Biaxial strain in the (001) plane as a control on the in-plane stress of ScRu (CsCl type)

Using r2SCAN in the unnamed plane-wave code, we look for the biaxial strain in the (001) plane that brings the in-plane stress of ScRu (CsCl type) to -2.764 GPa, allowing a tolerance of 0.300 GPa. No settings other than -1, -0.5, +0.5 and +1 % were considered in the runs.

The first run, at -0.5 %, gives -1.372 GPa. The current value is too high, and the physics offers a clear guide here: more stretching needs more tensile stress. Following this, the search turns to -1 %, where the value is -2.798 GPa. This meets the target of -2.764 GPa within the tolerance, which concludes the search after two runs. Between the calculated points, exactly -2.764 GPa corresponds to roughly -0.988 %.